**Search among crystals of space group C2 for a crystal with a specified band gap**

We searched 9 crystals of space group C2 for a crystal whose band gap equals 0.81 eV to within 0.20 eV, calculating one candidate at a time with PBEsol in SIESTA 5.4.2. Structural relaxation had been carried out beforehand with PBE, and those structures were used without change.

The search was guided by the known mean atomic mass of each candidate, given in the table below.

| candidate | mean atomic mass (u) |
|---|---|
| YSc2Al2GaN6 | 32.21 |
| ZrHf2CN2 | 81.37 |
| Mg2SiSnP4 | 39.91 |
| YScSi2O7 | 27.46 |
| MgHfSi2O7 | 33.72 |
| Zr6NbGeO16 | 40.37 |
| LuScSi2O7 | 35.28 |
| HfTiSi2Ge2 | 71.30 |
| Au10SnBi | 191.45 |

Among crystals of space group C2, earlier results showed that the band gap was mostly smaller where the mean atomic mass was higher, and candidates were chosen accordingly.

The first candidate was Zr6NbGeO16, for which the band gap came out as 0.00 eV. The value was below the target. A crystal with a lower mean atomic mass, YScSi2O7 at 27.46 u, was calculated next and yielded 4.53 eV. Fitting a straight line to the last two points gave a mean atomic mass of roughly 38.06 u for the target. The candidate nearest to this, Mg2SiSnP4 (39.91 u), gave 1.55 eV. No further candidate was calculated. Taken together, the results and the search rule indicated mean atomic mass between 39.91 u and 40.37 u for the wanted crystal, yet no untried candidate had a value there. Of all the results, that of Mg2SiSnP4 came closest, with 1.55 eV.